## Selecting from crystals that contain gallium by their band gaps

The aim of this search is to find which of 11 crystals that contain gallium has a band gap of 2.858 eV, within 0.070 eV. The band gap is calculated with AM05 in SIESTA 5.4.2 for one candidate at a time. All structures entering these calculations had previously been relaxed with PBE. The mean atomic mass of every candidate is already known and is listed in the following table.

| candidate | mean atomic mass (u) |
|---|---|
| Al2GaSb3 (Imm2) | 81 |
| Al2GaIn2P5 (Cm) | 51 |
| AlGa5P6 (Cm) | 47 |
| Ga2S3 (Cc) | 47 |
| AlGa2In2N5 (C222_1) | 47 |
| Li2Ga4PtRh (R-3m) | 74 |
| GaBSbAs (Pmm2) | 69 |
| Hf3Ga2W3 (R32) | 153 |
| Al2GaBN4 (Ama2) | 24 |
| MnGaPt (P6_3/mmc) | 107 |
| GaHgTeSe (C2) | 119 |

Among crystals that contain gallium, earlier results show that those with a higher mean atomic mass mostly have a smaller band gap. This trend guided the choice of candidates.

The first calculation is made for MnGaPt and gives 0.000 eV. With the result too low, Al2GaBN4 is chosen next for its lower mean atomic mass of 24 u. It gives 2.887 eV. Since this lies within the tolerance, the crystal in question is the one sought, and the search stops after two runs.